### Among crystals that contain zinc: a crystal with a target band gap

Which of 16 crystals that contain zinc has a band gap of 1.11 eV, within 0.20 eV? This is found by calculations with r2SCAN+rVV10 in the unnamed plane-wave code, one candidate at a time. Relaxation of the structures was done beforehand, with PBEsol.

The candidates are listed below, with their known mean atomic mass.

\begin{tabular}{lrr}
\hline
candidate & structure & mean atomic mass (u) \\
\hline
ZnHgPb2S4 & Cm & 101 \\
MgZnO2 & Pmn2\_1 & 30 \\
MnZn2S3 & I-4m2 & 47 \\
ZnHg3Te2Se2 & Cm & 135 \\
Li4ZnIn2Co & R3m & 48 \\
ZnHgSeS & R3m & 94 \\
Zn5Cd5Te8S2 & Cm & 99 \\
ZnPbTe2 & R-3m & 132 \\
Mg4ZnO5 & C2/m & 24 \\
ZnCdSeS & R3m & 72 \\
ZnPbS2 & R-3m & 84 \\
ZnCd2HgS4 & Cm & 77 \\
Mg6ZnO7 & R-3m & 23 \\
BaSrZn2S2O2 & Amm2 & 56 \\
Mg2ZnHgS4 & Cm & 55 \\
MgZnSeS & R3m & 50 \\
\hline
\end{tabular}

Earlier results are available for crystals that contain zinc. They show that those with a higher mean atomic mass mostly have a smaller band gap, and the candidates are chosen accordingly.

For ZnCd2HgS4, taken first, a band gap of 0.84 eV is found.

This is too low. So a crystal with a lower mean atomic mass is taken next: ZnCdSeS, with 72 u. It gives 1.24 eV.

This crystal is accordingly the one looked for, and no further crystals are examined.